## Crystals of space group R-3m: locating a target maximum zone-centre phonon frequency without LO shift

We seek, among 10 crystals of space group R-3m, a crystal whose maximum zone-centre phonon frequency without LO shift is 522 cm⁻¹ to within 20 cm⁻¹. Each candidate is calculated in turn using PBEsol in VASP.

The bulk modulus of each candidate is known from earlier calculations and is listed below.

```
candidate	bulk modulus (GPa)
YAgS2	77.91
NaScS2	56.04
KYO2	87.97
HfTaC2	301.09
InSbTe2	40.51
NaCu3O2	75.12
HfGe5N8	216.03
Nb2W3	263.94
KYS2	46.98
KYSe2	39.44
```

For crystals of space group R-3m, earlier results indicate that the maximum zone-centre phonon frequency without LO shift is mostly higher where the bulk modulus is higher. The choice of candidates follows this trend. A first calculation, for InSbTe2, yields a maximum zone-centre phonon frequency without LO shift of 125 cm⁻¹. This is too low, so a crystal with a higher bulk modulus is tried next: HfGe5N8, whose bulk modulus is 216.03 GPa. It gives 838 cm⁻¹. The value exceeds the target, so the choice moves to a lower bulk modulus. KYO2 (87.97 GPa) gives 470 cm⁻¹. After three runs, the interval for bulk modulus has narrowed to 87.97 GPa to 216.03 GPa. This follows from the results and from the rule used to choose each candidate. Since no untried candidate lies in the interval, no further run is made. The closest value found was 470 cm⁻¹, obtained for KYO2.